Worked exercise: from a list of 11 crystals of space group Pm-3m, identify one with a Debye temperature of 405.7 K, give or take 20.0 K. The calculations use PBE in VASP and are done one by one. We start from the following table, which gives the known mean atomic mass of each candidate.

<table>
<tr><th>candidate</th><th>mean atomic mass (u)</th></tr>
<tr><td>Ca3ZnO4</td><td>31.2</td></tr>
<tr><td>ZrIn3N4</td><td>61.5</td></tr>
<tr><td>Yb4SO3</td><td>96.5</td></tr>
<tr><td>CeZr3O8</td><td>45.1</td></tr>
<tr><td>Ti3InN4</td><td>39.3</td></tr>
<tr><td>Sc4SeN3</td><td>37.6</td></tr>
<tr><td>Te</td><td>127.6</td></tr>
<tr><td>SrCo3O4</td><td>41.1</td></tr>
<tr><td>Eu3CdO4</td><td>79.0</td></tr>
<tr><td>Na4I3Cl</td><td>63.5</td></tr>
<tr><td>Mg3SnSe4</td><td>63.4</td></tr>
</table>

We are guided by earlier results for crystals of space group Pm-3m: within this group, a higher mean atomic mass mostly goes with a lower Debye temperature.

1. For the first candidate, Yb4SO3, we obtain a Debye temperature of 343.4 K.
2. That is too low, so we turn to a crystal with a lower mean atomic mass: Eu3CdO4, whose mean atomic mass is 79.0 u. It gives 321.7 K.
3. With Eu3CdO4 the value has moved the wrong way, which shows that the mean atomic mass is not the only factor. We carry on with the search. Since the value is too low, we choose Mg3SnSe4, with a lower mean atomic mass of 63.4 u, and obtain 315.8 K.
4. This result for Mg3SnSe4 runs against the rule of thumb, showing that other things besides the mean atomic mass matter. The search continues. Since the value is too low, we choose CeZr3O8, with a lower mean atomic mass of 45.1 u, and obtain 557.3 K.
5. A linear estimate from the last two results points to a mean atomic mass of roughly 56.6 u. Among those not yet tried, ZrIn3N4 lies nearest with 61.5 u, and we obtain 409.0 K.

This crystal is therefore the one we wanted, found after five runs.